Search among crystals of space group I-42m for a given formation energy

Among 14 crystals of space group I-42m, one with a formation energy of −0.501 eV/atom, within 0.100 eV/atom, was sought by calculating candidates in sequence with SevenNet and SevenNet-l3i5.

For each candidate, the volume per atom was already available from earlier calculations. These values are as follows.

```
candidate,volume per atom (Å³)
ScZr2CuO6,12.80
Cu2HgSnS4,21.94
AlGa3P4,20.83
LaLuIn2O6,13.74
SrNbAl2O6,10.29
Hf3TiO8,11.05
Na3NbO8,13.60
BaHfAl2O6,10.96
CaHfAl2O6,9.91
LuYAl2O6,10.15
LaScAl2O6,10.39
Hf3TiS8,20.30
Sc2ZrPbO6,12.87
Al4CN2O,11.07
```

Earlier results for crystals of space group I-42m show that those with a larger volume per atom mostly have a higher formation energy, and I used this to guide the choice. A first calculation for BaHfAl2O6 gave −2.883 eV/atom. This is too low, so I turned to a crystal with a larger volume per atom: AlGa3P4, whose volume per atom is 20.83 Å³. It gave −0.479 eV/atom. With this result inside the tolerance, this crystal is the one sought, found after two runs.